## Finding the biaxial strain in the (001) plane that gives Mg2Si (antifluorite) a chosen volume per atom

At what biaxial strain in the (001) plane does the volume per atom of Mg2Si (antifluorite) reach 20.835 Å³, within 0.040 Å³? We answer this with calculations using PBEsol in Quantum ESPRESSO. Only the following settings are available for runs: -2.25, -1.5, -0.75 and 0 %.

The run at 0 % comes first and gives 21.076 Å³.

At this stage the value is too high. Physics helps with the next step: stretching a crystal usually gives it more volume. We therefore choose −1.5 %, which gives 20.580 Å³.

The linear estimate from the last two runs is about −0.73 %. The nearest setting we can use is −0.75 %, and it yields 20.827 Å³.

That is within the tolerance, and the search is complete.